### Band gap of crystals of space group Fm-3m: search for a target value

The aim is a crystal among 13 crystals of space group Fm-3m whose band gap is 0.9 eV, within 0.1 eV. The band gap is obtained with PBEsol+DMFT in w2dynamics for one candidate after another. Structures used here come from an earlier relaxation with HSE06. The calculations assume a paramagnet at 600 K.

The mean atomic mass is already known for each candidate:

| candidate | mean atomic mass (u) |
|---|---|
| Ca2RuBiO6 | 48.62 |
| Sr2ScRuO6 | 41.73 |
| Ca2AlRuO6 | 30.42 |
| Ba2ScRuO6 | 51.67 |
| RuPb2BiO6 | 82.04 |
| Ca2ScRuO6 | 32.22 |
| Ba2RuBiO6 | 68.07 |
| MnZnF6 | 29.29 |
| Ba2TlRuO6 | 67.61 |
| MgMnF6 | 24.15 |
| Ba2RuBO6 | 48.25 |
| BaMnF6 | 38.28 |
| Sr2RuBiO6 | 58.13 |

The choice among crystals of space group Fm-3m is guided by earlier results. Within crystals of space group Fm-3m, a higher mean atomic mass mostly comes with a smaller band gap.

The first candidate is Ca2RuBiO6, with a band gap of 0.3 eV. This is too low, so a crystal with a lower mean atomic mass is next: BaMnF6, at 38.28 u. It gives 3.8 eV. Linear estimation places the target at a mean atomic mass near 46.85 u. Among the candidates left, Ba2RuBO6 lies nearest, at 48.25 u, and its result is 0.8 eV. This crystal meets the target of 0.9 eV, so the search stops here.